For Cu2GePbSe4 (I-4), the aim was to find the biaxial strain in the (001) plane at which the density reaches 5.93 g/cm³, to within 0.01 g/cm³. The calculations were made with PBE in VASP. Please keep in mind that the runs are restricted to -4.5, -3, -1.5 and 0 %.

A first run at −1.5 % gave a value of 5.79 g/cm³. With the result too low, I relied on the fact that stretching a crystal usually lowers its density. That points towards −3 %, which gave 5.85 g/cm³. On a straight line through the two latest runs, the target falls at about −5.0 %. The run at −4.5 %, the closest available, gave 5.93 g/cm³. With this result the target is met within the tolerance, after three runs.